**A search over pressure for a target Debye temperature in AlRu (CsCl type)**

For AlRu (CsCl type), we look for the pressure that gives a Debye temperature of 554 K, accepting a deviation of 2 K. The runs are done with Quantum ESPRESSO 7.5 at the PBEsol level. For this question, only the settings 0, 3, 6 and 12 GPa are open to us in the runs.

The first run, at 3 GPa, gives 544 K. This is too low, and one point alone does not tell us which way to move. The second run, at 0 GPa, gives 534 K.

A straight line through the two latest points gives about 6.0 GPa. We run the nearest available setting, 6 GPa, and get 554 K. Since this value is within the tolerance, we stop here, after three runs.